This page records a search among 12 crystals of space group R-3m for a minimum direct gap of 4.635 eV, with a tolerance of 0.200 eV. Each candidate is calculated in turn with HSE06@PBE in GPAW 26.7.0. For the structures, we used geometries relaxed with r2SCAN.

We already have the mean atomic mass for all the candidates. It is given in the table below.

\begin{tabular}{lr}
\hline
candidate & mean atomic mass (u) \\
\hline
ZrHfO4 & 55.62 \\
Sr3As2O8 & 41.59 \\
Ba2NF & 76.92 \\
SnCN2 & 39.68 \\
B6Sb & 26.66 \\
TlBiTe2 & 167.14 \\
MgSiN2 & 20.10 \\
MgCN2 & 16.08 \\
NaNbN2 & 35.98 \\
Sr3Nb2O8 & 44.36 \\
GaIn3H12 & 26.64 \\
GaP & 50.35 \\
\hline
\end{tabular}

Earlier results for crystals of space group R-3m show that those with a higher mean atomic mass mostly have a smaller minimum direct gap, which guides the choice.

Starting with Sr3Nb2O8, the result is 5.875 eV. Since the value is too high, a crystal with a higher mean atomic mass comes next. That is Ba2NF, at 76.92 u, and it yields 1.998 eV. The last two results, taken on a straight line, reach the target at a mean atomic mass of approximately 54.77 u. The candidate closest to this value is ZrHfO4 (55.62 u), for which the result is 5.559 eV. Across three runs, nothing turned up. The results and the search rule together point to a mean atomic mass somewhere between 55.62 u and 76.92 u, and no remaining candidate has a value there. Of those calculated, ZrHfO4 came closest, with 5.559 eV.